This section locates the strain along [001] under uniaxial stress at which the calculated uniaxial stress of TiNbSi4 (F222) equals -5.18 GPa, within 0.50 GPa. All runs use SevenNet-l3i5 in SevenNet. No setting other than -1.5, -0.75, +0.75 and +1.5 % can be sampled.

The search begins at -0.75 %, with a result of -2.37 GPa.

-1.5 % is chosen next because the value is too high and more stretching needs more tensile stress. This run gives -4.85 GPa. No further adjustment is required, as this result meets the tolerance.